# Using the pressure to reach a target minimum direct gap for SrSc2HfO6 (Imm2)

Using PBEsol in the unnamed code, we will search for the pressure at which the minimum direct gap of SrSc2HfO6 (Imm2) comes to 4.03 eV, allowing a deviation of 0.01 eV. For this question, the allowed settings are 0, 4, 8 and 16 GPa. A run at any other setting is not possible.

Starting at 0 GPa, the result is 3.89 eV.
At this point the search has one direction open: the first run used an end setting and its value was too low. So 8 GPa is next, and it gives 3.97 eV.
From the last two runs, a linear estimate puts the target at roughly 14.0 GPa. We take 16 GPa, the nearest available setting, and obtain 4.03 eV.
Since this lies within the tolerance, no further runs are needed.